The question is at which biaxial strain in the (0001) plane the density of states near the Fermi level of LaPd2 (P6/mmm) reaches 0.602 states/eV per atom, within 0.005 states/eV per atom. I answered it with PBEsol+SOC calculations in GPAW. The crystal structures were relaxed with PBEsol beforehand, and these calculations use those geometries. Runs are restricted to the following settings: -2, -1, 0, +1 and +2 %.

Starting at 0 %, the result is 0.626 states/eV per atom.
Too high, and one result says nothing about the direction. The next run, at -2 %, gives 0.688 states/eV per atom.
The straight line through the two most recent points crosses the target at about +0.8 %. Running at +1 %, the nearest option, gives 0.605 states/eV per atom.
That result is within the tolerance of the target, which ends the search.